Target: a lattice parameter a of 2.797 Å, within 0.040 Å, among 9 crystals of the CsCl type. Candidates are run one by one with SCAN in VASP. The candidates and their known mean atomic masses:

| candidate | mean atomic mass (u) |
|---|---|
| GaIn | 92 |
| TiNb | 70 |
| NiSi | 43 |
| ZrPd | 99 |
| TiPd | 77 |
| FeCo | 57 |
| TlBr | 142 |
| AlNi | 43 |
| InSn | 117 |

Among crystals of the CsCl type, a higher mean atomic mass has mostly gone with a larger lattice parameter a in earlier results, and the choice follows this.

For TlBr, the first candidate, the result is 3.978 Å. That is too high, so a crystal with a lower mean atomic mass is next: NiSi, at 43 u. It gives 2.789 Å. This is the crystal the search was for, and no further candidate is checked.